Sought: the pressure that gives Sr2Ti3PbO9 (P4/mmm) a density of 6.3 g/cm³, within 0.1 g/cm³. All runs were made with PET-OMat-S in UPET. No settings other than 0, 4, 8 and 16 GPa were considered in the calculations.

A first run is made at 4 GPa. It gives 6.1 g/cm³. The next run used 16 GPa, which gave 6.5 g/cm³. This setting was chosen on the side indicated by physics, since pressure raises the density and the preceding value was too low. A linear estimate through the last two results gives about 10.0 GPa. The closest available setting, 8 GPa, is used next and yields 6.3 g/cm³. This value lies within the tolerance, so the search was concluded after three runs.